### Choosing the thickness of a film with (0001) faces that gives MgO (P6_3/mmc) a wanted electron affinity

Here the task is to find which thickness of a film with (0001) faces gives MgO (P6_3/mmc) an electron affinity of 1.902 eV, within 0.004 eV, and r2SCAN calculations in VASP 6.6.1 do the work. All crystal structures had been relaxed with PBE before these calculations were run. Now, runs can be done at 6.3, 8.5, 10.6 and 12.7 Å, but not at any other setting.

We start at 12.7 Å, which gives 1.852 eV. An extreme setting was tried first, and its value is too low. The search therefore moves to the remaining side, starting with 8.5 Å, which yields 1.900 eV. This lands close enough to 1.902 eV, so we are done after two runs.